### A survey of films with (111) faces for a chosen maximum atomic spin moment

The question here is which of 14 films with (111) faces has a maximum atomic spin moment of 0.85 μB, within 0.10 μB, with the maximum atomic spin moment calculated for one candidate at a time at the PBE level in FLEUR MaX-R8.1. The crystal structures used here had previously been relaxed with PBEsol. Earlier calculations provide the density of states near the Fermi level for every candidate, as summarised below.

```
candidate       crystal structure                     film  DOS within 0.2 eV of the Fermi level (states/eV per atom)
Fe3Ni2Mo3(111)                  –   8 Å, Mo at the surface                                                      1.106
Fe3Os3Ge2(111)                  –   8 Å, Os at the surface                                                      1.142
Fe3Ni(111)             Cu3Au type                   10.0 Å                                                      1.246
AlCo3(111)             Cu3Au type                    8.1 Å                                                      1.331
CoPd(111)                       –   9 Å, Co at the surface                                                      1.381
Co3Mo(111)             Cu3Au type                    8.2 Å                                                      1.153
AlFe3(111)             Cu3Au type                   10.4 Å                                                      0.965
Ni3Au2(111)                     –  10 Å, Au at the surface                                                      1.189
Ni3Pt(111)             Cu3Au type                    6.2 Å                                                      1.770
Ni(111)                       fcc                   10.0 Å                                                      1.684
FeCo3(111)             Cu3Au type                    8.0 Å                                                      1.002
Fe3Pt(111)             Cu3Au type                    6.4 Å                                                      1.277
MnPt3(111)             Cu3Au type                    4.5 Å                                                      1.102
Mn2Ni3Pd3(111)                  –   8 Å, Pd at the surface                                                      1.070
```

The choice of candidates was guided by earlier results for films with (111) faces, in which a higher density of states near the Fermi level is mostly accompanied by a smaller maximum atomic spin moment. Fe3Ni(111) is taken as the first candidate and yields 2.62 μB. Because the last value is too high, Ni3Pt(111) is chosen next for its higher density of states near the Fermi level of 1.770 states/eV per atom, yielding 0.81 μB. This crystal is therefore the one that was sought, and the search ended there.